For Al4BiSbP2 (Pmm2), a maximum zone-centre phonon frequency without LO shift of 370.47 cm⁻¹ is wanted, with a tolerance of 1.00 cm⁻¹. The strain along [010] under uniaxial stress is changed from run to run, and the maximum zone-centre phonon frequency without LO shift is calculated each time with MACE-MPA-0 in MACE 0.3.16. It should be kept in mind that runs are possible at -2.4, -1.2, 0, +1.2 and +2.4 % and at no other settings.

First, the calculation is run at 0 %, giving 363.67 cm⁻¹.

Since the value is too low and the right direction is not yet known, a second run is made at +1.2 %. This gives 356.57 cm⁻¹.

A linear estimate from the last two runs puts the target at about -1.1 %. Since the nearest setting that can be used is -1.2 %, the next run is made there. It gives 369.94 cm⁻¹.

The difference from the target, 370.47 cm⁻¹, is now within the tolerance, so the search can be ended.

The table below summarises the runs described above, listed in the order in which they were performed.

<table>
<tr><th>strain (%)</th><th>max. phonon at Γ, no LO shift (cm⁻¹)</th></tr>
<tr><td>0</td><td>363.67</td></tr>
<tr><td>1.2</td><td>356.57</td></tr>
<tr><td>-1.2</td><td>369.94</td></tr>
</table>